**Number of layers required for a target energy above the bulk in WTeS (R3m)**

The question here is at which number of layers the energy above the bulk of WTeS (R3m) reaches 0.88 J/m², within 0.01 J/m². Calculations with PBE+D3(BJ) in VASP 6.6.1 are used to answer it. Runs are possible at 1, 2, 3 and 4 layers and at no other setting.

At 1 layer, the first calculation gives 0.70 J/m². The starting setting sat at the edge of what is available, and the value it produced is too low. That leaves only settings on one side. Running 3 layers next gives 0.86 J/m².

The result moved toward the target but did not reach it. Continuing in the same direction, the run at 4 layers gives 0.88 J/m². That is within the accepted range of the target, so the search finishes here.

The runs discussed so far are summarized below, in the sequence in which they were performed.

| layers | energy above the bulk (J/m²) |
|---|---|
| 1 | 0.70 |
| 3 | 0.86 |
| 4 | 0.88 |